InAgMo2O8 (I-4): setting the change in volume per atom through the choice of pressure

The aim was a change in volume per atom of −11.77 % for InAgMo2O8 (I-4), to within 0.50 %, by adjusting the pressure. The calculations used PBE in VASP. The available settings are limited to 5, 10, 15 and 20 GPa, so the answer has to be taken from among these.

At 20 GPa, the calculation gives −14.34 %. Since the starting point was an extreme setting and the result was too low, the search can only move in one direction. The next candidate is 10 GPa, and it yields −8.66 %. A straight line through the last two runs reaches the target at about 15.5 GPa. The nearest available setting is 15 GPa, which gave −11.74 %. This meets the target within the tolerance. The search is complete after three runs.